Out of 10 crystals that contain beryllium, we look for one with a band gap of 0.817 eV, within 0.100 eV, and compute the band gap one candidate at a time with PBE+D3 in SIESTA. From earlier calculations we already have the mean nearest-neighbour distance of each candidate, and we put them in a table.

| candidate | mean nearest-neighbour distance (Å) |
|---|---|
| ZnBeGe2As2P2 (C2) | 2.2715 |
| Be3Cd4Te6Se (Cm) | 2.5289 |
| BeSe (zinc blende) | 2.2309 |
| BeS (zinc blende) | 2.0931 |
| La2Be3P4 (P-6m2) | 2.2890 |
| Be2SeS (P-4m2) | 2.1279 |
| BeO (wurtzite) | 1.6500 |
| BeSe (wurtzite) | 2.2339 |
| BeGeAsP (I2_12_12_1) | 2.2407 |
| BeTe (wurtzite) | 2.4356 |

Among crystals that contain beryllium, a larger mean nearest-neighbour distance mostly goes with a smaller band gap, judging by earlier results. That guides our choice here.

The first candidate is BeS, which gives 3.131 eV. That is too high, so we pick a crystal with a larger mean nearest-neighbour distance: La2Be3P4, at 2.2890 Å, which gives 0.000 eV. A straight line through the last two results aims at a mean nearest-neighbour distance near 2.2379 Å. So we run BeGeAsP, whose mean nearest-neighbour distance of 2.2407 Å is the closest left, and get 0.754 eV. Here we find it: this is the crystal we are after.